## Tuning the minimum direct gap of BaCaZr2O6 (Imm2) by shear strain between [001] and [010]

For BaCaZr2O6 (Imm2), the shear strain between [001] and [010] is sought that gives a minimum direct gap of 3.75 eV, with a tolerance of 0.01 eV. All runs use PBE in CP2K. Before these calculations, all structures were relaxed with PBEsol. The available settings are limited to 0, +1.5, +3 and +4.5 %, and each run uses one of these.

First setting: 0 %. Result: 3.77 eV. The first run used an end setting of the range and its result was too high, so only settings on one side remain. The next is +1.5 %, which gives 3.75 eV. With this result inside the tolerance, the search is concluded.